Locating a wanted volume per atom among crystals that contain cadmium

Among 11 crystals that contain cadmium, which one has a volume per atom of 16.1 Å³ to within 0.8 Å³? I find out by calculating candidates one by one with MACE-MPA-0, in MACE 0.3.16.

I list the candidates with their mean atomic mass, which is known in advance.

```
candidate,structure,mean atomic mass (u)
MgCd2O3,P3m1,49.52
CdCN2,R-3m,38.11
HfCdFe2Re2,Pm,129.17
YCd4SbS3O,Pmmm,77.25
Cd3Pb,Cu3Au type,136.11
CdSnS2,P4/mmm,73.81
Li8Cd4PdSn3,Pm-3m,60.48
In2CdTe2Se2,C2,107.88
Cd3Hg2Te5,R3m,137.64
Cd2Sn2Te3Se,P4/mmm,115.50
MgCdGeSnO6,R3,42.40
```

Earlier results for crystals that contain cadmium show that those with a higher mean atomic mass mostly have a larger volume per atom, and I use this to guide the choice.

For Li8Cd4PdSn3, the first candidate, the result is 18.0 Å³. Too high. I therefore pick MgCd2O3, whose mean atomic mass is lower at 49.52 u, and obtain 15.4 Å³. This crystal meets the target of 16.1 Å³, so the search ends here.